The pressure at which the lattice parameter c of SiPbP2 (P3m1) comes to 8.0863 Å, within 0.0300 Å, is sought. Calculations were performed with PBE+D3(BJ) in VASP. No settings other than 0, 2, 4 and 8 GPa were considered in the calculations.

The search is started at 0 GPa, where 8.4594 Å is obtained. The next run used 4 GPa, which gave 8.0714 Å. This setting was chosen on the side indicated by physics, since pressure usually shortens the lattice parameters and the preceding value was too high. The deviation from the target is within the tolerance. The search was therefore closed. By interpolation between the runs, a value of exactly 8.0863 Å corresponds to about 3.85 GPa.